## Searching crystals of three elements for a chosen density

Among 10 crystals of three elements, we search for one with a density of 6.19 g/cm³, within 0.20 g/cm³, calculating each candidate in turn with PBE in Quantum ESPRESSO.

The following table gives the known mean atomic mass of each candidate.

| candidate | mean atomic mass (u) |
|---|---|
| TaNbAl4 (Imma) | 63.6 |
| Pb2TeS (R-3m) | 143.5 |
| TiNbO4 (Pmn2_1) | 34.1 |
| TaW3O8 (Pmmm) | 71.7 |
| Y6SnPb (P4/mmm) | 107.4 |
| Ba3Cd2As4 (C2/m) | 104.1 |
| TiV3O8 (Cmmm) | 27.4 |
| YSc4N5 (Immm) | 33.9 |
| MgNiF4 (Cmmm) | 26.5 |
| TiNiF6 (Fm-3m) | 27.6 |

Among crystals of three elements, a higher mean atomic mass mostly goes with a higher density, according to earlier results. The search uses this to pick its next candidate.

The first candidate is Ba3Cd2As4, and its density comes out at 5.65 g/cm³. Too low. We turn to Y6SnPb, whose mean atomic mass is higher at 107.4 u, and obtain 6.23 g/cm³. The result meets the target of 6.19 g/cm³, so this crystal is the answer.